Calculations with PET-MAD-S 1.6 in UPET 0.3.1 determine the biaxial strain in the (100) plane at which Ta3Ru2 (P4/mmm) has a volume per atom of 16.239 Å³, to within 0.010 Å³. The available settings are limited to -1, -0.5, 0, +0.5 and +1 %.

At 0 % the result is 16.178 Å³. Current result: too low. Because stretching a crystal usually gives it more volume, the search moves to +1 %. Result: 16.286 Å³. By a linear estimate the target lies at about +0.56 %. The next run is at the nearest available setting, +0.5 %: 16.232 Å³. The result lies within tolerance. Total: three runs.